## The biaxial strain in the (100) plane at which Sr2TiO4 (I4/mmm) attains a prescribed strain normal to the plane

This section determines, by calculation with r2SCAN in the unnamed plane-wave code, the biaxial strain in the (100) plane that gives Sr2TiO4 (I4/mmm) a strain normal to the plane of -0.8 % to within 0.1 %. At settings other than -1.5, -0.75, +0.75 and +1.5 %, no runs could be done.

At -0.75 %, the first calculation yields 0.4 %. It is known that a crystal that is stretched in a plane usually gets thinner across it. With the current value too high, the search therefore moves to +1.5 %, where the result is -0.8 %. This result is close enough to the target of -0.8 %, so the search stops here, after two runs in total.